## The maximum zone-centre phonon frequency without LO shift of crystals that contain selenium and the search for a target value

The aim is to find which of 11 crystals that contain selenium has a maximum zone-centre phonon frequency without LO shift of 210 cm⁻¹, within 40 cm⁻¹. The maximum zone-centre phonon frequency without LO shift is calculated for one candidate at a time with PET-MAD-S 1.6 in UPET 0.3.1.

The mean atomic mass is already known for each candidate and is listed in the table below.

| candidate | structure | mean atomic mass (u) |
|---|---|---|
| MgCd2HgSe4 | I-42m | 95.70 |
| Cd4HgSe5 | I-4m2 | 104.51 |
| Hf2H4SeS | P4/mmm | 59.01 |
| Cd2PbSeS2 | P3m1 | 95.85 |
| Zn5Te3Se2 | R3m | 86.76 |
| VGaSb4Se10 | Cm | 87.34 |
| YGaH2Se2 | Pmm2 | 53.10 |
| CoCuSeO | R3m | 54.36 |
| HfTiSe4 | Pc | 90.37 |
| Ba3WSe6 | Fm-3m | 106.97 |
| Zn3Be2Se4S | I-4m2 | 56.21 |

Among crystals that contain selenium, a higher mean atomic mass has mostly come with a lower maximum zone-centre phonon frequency without LO shift in earlier results. The search used this to decide which candidate to try. For the first candidate, MgCd2HgSe4, the result is 283 cm⁻¹. The result is above the target, so we choose a crystal with a higher mean atomic mass, namely Cd2PbSeS2 (95.85 u). It gives 286 cm⁻¹. The result of Cd2PbSeS2 goes against the rule of thumb and lies further from the target, so the mean atomic mass does not explain everything. The search continues. Since the value is too high, the next candidate is Cd4HgSe5, with a higher mean atomic mass of 104.51 u. Its result is 191 cm⁻¹. The search stopped here, since this crystal gives the required value within the tolerance.